We look for the pressure at which Ba3ZnP2O (P4/mmm) has a lattice parameter a of 4.58 Å. A difference of 0.01 Å is allowed. The runs use r2SCAN in the unnamed code. We can only run the calculation at 0, 1.5, 3 and 4.5 GPa. No other settings are available.

We start at 1.5 GPa. The result is 4.51 Å. So far the result is too low. Because pressure usually shortens the lattice parameters, the next setting is 0 GPa. It gives 4.58 Å. The value matches 4.58 Å within the tolerance, and no further run is needed.